The aim is to find, among 13 crystals of space group R3m that contain tin, one with a Debye temperature of 261.6 K, within 10.0 K. Candidates are calculated one by one with GFN1-xTB in tblite 0.8.0. The table lists the known mean atomic mass for each candidate.

<table>
<tr><th>candidate</th><th>mean atomic mass (u)</th></tr>
<tr><td>Si3Ge6Sn5</td><td>79.5</td></tr>
<tr><td>Si9GeSn6</td><td>64.9</td></tr>
<tr><td>Ge5Sn4Pb</td><td>104.5</td></tr>
<tr><td>Si9Sn</td><td>37.1</td></tr>
<tr><td>Si3Sn7</td><td>91.5</td></tr>
<tr><td>Si8GeSn</td><td>41.6</td></tr>
<tr><td>Si7Sn3</td><td>55.3</td></tr>
<tr><td>TiSi8SnC10</td><td>25.6</td></tr>
<tr><td>Si6GeSn</td><td>45.0</td></tr>
<tr><td>Si3Ge4Sn2C</td><td>62.4</td></tr>
<tr><td>Si3Ge4Sn3</td><td>73.1</td></tr>
<tr><td>Si5Ge3Sn2</td><td>59.6</td></tr>
<tr><td>Si3Sn</td><td>50.7</td></tr>
</table>

Earlier results for crystals of space group R3m that contain tin show that those with a higher mean atomic mass mostly have a lower Debye temperature. This guides the choice of candidate. The search starts with Si3Ge6Sn5, which gives 218.3 K. Since the value is too low, Si3Ge4Sn3 is tried next for its lower mean atomic mass of 73.1 u. It gives 255.4 K. That matches 261.6 K within the tolerance. The search stops after two runs.